## Finding a crystal with a chosen volume per atom among crystals that contain indium

The aim is to find, among 9 crystals that contain indium, one whose volume per atom comes to 12.4 Å³, within 0.3 Å³. I ran PBEsol in GPAW for one candidate at a time.

The mean atomic mass of each candidate was already known. I list it below.

| candidate | structure | mean atomic mass (u) |
|---|---|---|
| InAg2Sb | P4/mmm | 113.1 |
| In7Pd3 | Im-3m | 112.3 |
| TaIn2Ni | I4/mmm | 117.3 |
| InNiCuAg | Pmmm | 86.2 |
| InCuSe2 | I4_1/amd | 84.1 |
| In6WO12 | R-3 | 56.0 |
| InAu3Sn4 | P-3m1 | 147.6 |
| Ta2InMo | Heusler | 143.2 |
| InCuO | Cmme | 64.8 |

In my earlier results for crystals that contain indium, those with a higher mean atomic mass mostly also have a larger volume per atom. I used this to guide the choice, but only within crystals that contain indium.

The search began with Ta2InMo, which gave a volume per atom of 17.6 Å³. Since the result was too high, the next candidate needed a lower mean atomic mass. I chose InCuSe2, with 84.1 u, and got 19.9 Å³. InCuSe2 did not follow the rule of thumb: its result moved away from the target. So the mean atomic mass is only part of the picture, and the search continued. To bring the value down, I turned to a crystal with a lower mean atomic mass. That was In6WO12, at 56.0 u, which gave 12.3 Å³. Since this result is within the tolerance, I stopped here. This is the crystal the search was for.